This section locates the share of Se replaced by S at which the calculated formation energy of TaNbW2Se8 (Pmm2) equals -0.76 eV/atom, within 0.02 eV/atom. All runs use r2SCAN+D3(BJ) in VASP 6.6.1. The accessible settings are restricted to 0, 25, 62.5, 87.5 and 100 %.

The first run, at 100 %, gives -1.11 eV/atom.

The opening run at the edge of the range produced a value that is too low. With one side excluded, the search continues at 87.5 %, which yields -1.07 eV/atom.

The last step went in the right direction but not far enough, so 62.5 % is next. It gives -0.98 eV/atom.

A straight line through the last two runs reaches the target at about 1 %. The nearest available setting, 0 %, gives -0.77 eV/atom.

This lies within the tolerance, and the search ends after four runs.